Search over biaxial strain in the (001) plane for a chosen mean nearest-neighbour distance of SrRu2PbO6 (Amm2)

I want to know at which biaxial strain in the (001) plane the mean nearest-neighbour distance of SrRu2PbO6 (Amm2) reaches 2.135 Å, within 0.001 Å. I answer this with MACE-MPA-0 calculations in MACE. The available runs cover 0, +0.8, +1.6 and +2.4 % and nothing in between.

The first run, at 0 %, gives 2.130 Å. With the value too low, I used what is known from physics: stretching a crystal usually moves its atoms apart. That pointed me to +0.8 %, and the run gave 2.135 Å. That is close enough, so no further runs were needed.